The aim is to find the pressure that brings the minimum direct gap of Si (Cmcm) to 0.363 eV within 0.008 eV. We calculate this with LDA in Quantum ESPRESSO 7.5. Before these calculations, the crystal structures are relaxed with PBE. We compute this quantity only at 0, 2, 4, 6 and 8 GPa.

We start at 2 GPa and obtain 0.480 eV.
This is too high, and a single run does not show which way to go, so we add a second run at 0 GPa, which gives 0.521 eV.
A linear estimate from the last two runs puts the target near 7.7 GPa, so we run at 8 GPa, the closest available setting, and obtain 0.363 eV.
With this value inside the tolerance around the target of 0.363 eV, the search concludes.